The aim is to find, among 12 films with (110) faces, a crystal whose work function is 3.1 eV within 0.1 eV. Each candidate is calculated in turn with AM05 in SIESTA. The table below gives the mean nearest-neighbour distance of each candidate. All values come from earlier calculations.

| candidate | crystal structure | film | mean nearest-neighbour distance (Å) |
|---|---|---|---|
| Fe(110) | bcc | 9.9 Å | 2.40 |
| LiBi(110) | P4/mmm | 4.7 Å | 2.93 |
| AlInP2(110) | – | 8 Å, Al at the surface | 2.49 |
| FeNi2SiGe2(110) | – | 8 Å, Fe at the surface | 2.33 |
| Li2GaPd4Sn(110) | – | 9 Å, Ga at the surface | 2.57 |
| CaCdAu2(110) | Heusler | 7.3 Å | 2.91 |
| Li3Ag(110) | Fm-3m | 11.3 Å | 2.70 |
| Ti3ZnFe2(110) | – | 12 Å, Zn at the surface | 2.51 |
| MnCoNiPd(110) | Pmm2 | 8.6 Å | 2.43 |
| La2MgCd(110) | – | 11 Å, Mg at the surface | 3.29 |
| ZnSnSb2(110) | I-42d | 6.6 Å | 2.70 |
| VNi2SiGe2(110) | – | 8 Å, V at the surface | 2.34 |

We rely on a trend found in earlier results for films with (110) faces. A larger mean nearest-neighbour distance there mostly comes with a smaller work function. This trend informs which candidate to try.

The first candidate is ZnSnSb2(110), with a work function of 4.5 eV. This result is too high, so the next candidate should have a larger mean nearest-neighbour distance. It is La2MgCd(110), with a mean nearest-neighbour distance of 3.29 Å, and gives 2.2 eV. The value lies below the target. The next choice is LiBi(110), with a smaller mean nearest-neighbour distance of 2.93 Å. It gives 3.1 eV. This crystal meets the target within the tolerance. The search is complete.